In this example we had 10 films that contain molybdenum and wanted to find one with a density of states near the Fermi level of 0.72 states/eV per atom, within 0.04 states/eV per atom. We calculated the density of states near the Fermi level with PBE in Quantum ESPRESSO 7.5, one candidate at a time.

For each candidate, the mean nearest-neighbour distance was available from earlier calculations, and we gathered these values into the table below.

```
candidate       crystal structure    film  mean nearest-neighbour distance (Å)
CoMo2S4(100)                 C2/m  11.3 Å                                 2.28
MoSi3C4(11-20)               P3m1   7.8 Å                                 1.86
VNi4Mo(100)                  C2/m   6.3 Å                                 2.50
CoMoSi(110)          half-Heusler   3.9 Å                                 2.26
TiCu2Mo(010)               Pmn2_1   9.6 Å                                 2.54
TaWMo(11-20)                 P3m1   6.8 Å                                 2.71
TiMo(100)                    Cmmm   9.5 Å                                 2.62
MoB4(110)                    Immm   7.6 Å                                 1.83
MoN(11-20)                WC type  10.1 Å                                 2.13
NbMo2(0001)             CdI2 type   8.4 Å                                 2.61
```

Our choice was guided by earlier results for films that contain molybdenum. In those, a larger mean nearest-neighbour distance had mostly come with a higher density of states near the Fermi level.

The search started with CoMoSi(110). The calculation gave 1.15 states/eV per atom. Too high. We moved to a crystal with a smaller mean nearest-neighbour distance and chose MoSi3C4(11-20), at 1.86 Å. Its result was 0.27 states/eV per atom. The last two results defined a straight line, which met the target at a mean nearest-neighbour distance of about 2.06 Å. We chose MoN(11-20) (2.13 Å) as the closest match and obtained 0.55 states/eV per atom. After three runs, the search ended without finding the crystal. The results, together with the rule we followed, put its mean nearest-neighbour distance between 2.13 Å and 2.26 Å. None of the remaining candidates lay in that window. The nearest value we obtained was 0.55 states/eV per atom, for MoN(11-20).